**Determination of the biaxial strain in the (100) plane at which ScAl2InN4 (Pm) attains a prescribed minimum direct gap**

It is asked at which biaxial strain in the (100) plane the minimum direct gap of ScAl2InN4 (Pm) reaches 2.642 eV, within 0.003 eV. The question is answered by calculations with SCAN in GPAW. The crystal structures had been relaxed beforehand with PBEsol. The settings open to calculation are restricted to 0, +0.5, +1 and +1.5 %.

The first run, at 0 %, gives 2.658 eV. A value that is too high was obtained in the first run, which used the end point of the range of settings. The remaining settings all lie on one side of it, and +1 % is taken next. It gives 2.644 eV. Since this falls within the tolerance, the search is complete, two runs having been made.